## The Debye temperature of crystals with the rock-salt structure: looking for a match

Here we ask which of 13 crystals with the rock-salt structure comes within 9.00 K of a Debye temperature of 388.03 K. Calculations with PET-OMat-S in UPET are run for one candidate after another.

For each candidate, the mean nearest-neighbour distance is already known from earlier calculations. The values are collected in the following table.

```
candidate  mean nearest-neighbour distance (Å)
HfB                                      2.414
ScSb                                     2.947
InS                                      2.845
NbP                                      2.546
SnBi                                     3.177
SiSn                                     2.830
KF                                       2.711
PbO                                      2.630
MnS                                      2.487
BaO                                      2.805
CrTe                                     2.864
SrTe                                     3.363
ScAs                                     2.746
```

Earlier results for crystals with the rock-salt structure show that those with a larger mean nearest-neighbour distance mostly have a lower Debye temperature. We use this to guide the choice among the candidates.

First up is PbO. Its Debye temperature is 237.23 K. The value lies below the target, so we turn to HfB, whose mean nearest-neighbour distance of 2.414 Å is smaller. It comes out at 387.10 K. This crystal matches the target of 388.03 K, so the search ends after two runs.